Which of these 10 films that contain cadmium reaches an ionisation energy of 5.786 eV? A miss of up to 0.030 eV is allowed. We compute the ionisation energy of one candidate after another, using PBE+D3(BJ) in Quantum ESPRESSO 7.5. The calculations used structures already relaxed with a different method, PBEsol.

The table shows the band gap for every candidate, taken from earlier calculations.

| candidate | crystal structure | film | band gap (eV) |
|---|---|---|---|
| CdTe(110) | zinc blende | 11.4 Å | 1.36 |
| Cd2HgSe2S(100) | Imm2 | 6.4 Å | 1.17 |
| CdPbSe2(100) | Pmn2_1 | 8.1 Å | 1.25 |
| Cd2SeS(11-20) | P3m1 | 8.4 Å | 1.75 |
| Be2CdHgS4(11-20) | P3m1 | 9.3 Å | 1.62 |
| CdHg4Te4Se(11-20) | R3m | 9.1 Å | 0.73 |
| Cd2HgSeS2(11-20) | P3m1 | 6.3 Å | 1.35 |
| ZnCdHgTe3(11-20) | P3m1 | 9.0 Å | 1.20 |
| CdS(11-20) | wurtzite | 10.3 Å | 1.78 |
| MgCd2Se3(100) | I-4m2 | 10.7 Å | 1.65 |

We use a rule from earlier results for films that contain cadmium. A larger band gap usually comes with a higher ionisation energy. This guides the choice.

The first candidate is Cd2HgSe2S(100). Its ionisation energy comes out at 5.505 eV. A larger band gap should bring the value up. So we try CdTe(110), at 1.36 eV. The result is 5.180 eV. So CdTe(110) moved us away from the target. The rule of thumb fails here, and the band gap is not the whole story. The search goes on. A larger band gap should bring the value up. So we try Cd2SeS(11-20), at 1.75 eV. The result is 5.944 eV. Drawing a straight line through the last two results suggests a band gap of about 1.67 eV. Next is MgCd2Se3(100), which comes nearest with 1.65 eV. It returns 5.794 eV. That matches 5.786 eV. The search ends after four runs.